## Searching crystals that contain sulfur for a wanted minimum direct gap

The search covers 11 crystals that contain sulfur. Target: a minimum direct gap of 2.8 eV, within 0.2 eV. Each run is one G0W0@r2SCAN calculation in VASP for one candidate. Geometry: relaxed with HSE06+D3 before the calculations shown here. Each candidate has a known mean atomic mass, as follows:

| candidate | structure | mean atomic mass (u) |
|---|---|---|
| SbS2 | C2/m | 62 |
| Sn4TeS7 | P3m1 | 69 |
| SO2 | Aea2 | 21 |
| Ga8Se5S3 | P3m1 | 66 |
| HC5SIO | P2_1/c | 26 |
| La2Te2S | R-3m | 113 |
| HgS | P3_221 | 116 |
| H12C11S | P-1 | 7 |
| SnS2 | P6_3mc | 61 |
| H2C4SN | P2_1/c | 12 |
| CS2 | rutile | 25 |

Earlier results for crystals that contain sulfur give a useful rule. A higher mean atomic mass mostly comes with a smaller minimum direct gap. So the mean atomic mass guides the choice.

We calculate HC5SIO first. It gives 3.3 eV. Since the result is too high, we choose a crystal with a higher mean atomic mass. This is SnS2, at 61 u. Its result is 2.8 eV. That matches the target. The search stops here.